I searched 12 crystals of space group Cm for a formation energy of -1.695 eV/atom, allowing 0.080 eV/atom either way, calculating one candidate at a time with PBEsol in CP2K 2026.2. Each candidate's volume per atom is known from earlier calculations and is given in the following table.

\begin{tabular}{lr}
\hline
candidate & volume per atom (Å³) \\
\hline
Li2GeSe3 & 23.8 \\
Ta3NbN4O4 & 13.3 \\
Al8In2Sb5P5 & 25.9 \\
AlIn4As4N & 24.1 \\
Si4Ge2Pb3C5 & 17.7 \\
KPH2SO3 & 14.2 \\
HfTiCN & 10.8 \\
Ge5Pb3 & 28.5 \\
Ni3SiSn3 & 16.8 \\
CoNiPbS4 & 19.1 \\
Au3SiSn3 & 22.8 \\
Pt2Pb3SeS4 & 22.6 \\
\hline
\end{tabular}

I chose candidates using a trend from earlier results for crystals of space group Cm. Within this group, a larger volume per atom is mostly accompanied by a higher formation energy.

I calculated AlIn4As4N first. The result was -0.138 eV/atom. The result was above the target, so the next run was Ta3NbN4O4, with its smaller volume per atom of 13.3 Å³. It gave -2.047 eV/atom. A straight line through the last two results puts the target at a volume per atom of about 15.3 Å³. Of the candidates left, KPH2SO3 comes nearest with 14.2 Å³, and it gave -1.597 eV/atom. The search ended with no crystal found. From the rule I followed and the values collected so far, I expected the volume per atom of the wanted crystal to fall between 13.3 Å³ and 14.2 Å³. No candidate left untried has a volume per atom in that interval. Of the crystals I did compute, KPH2SO3 came closest, with -1.597 eV/atom.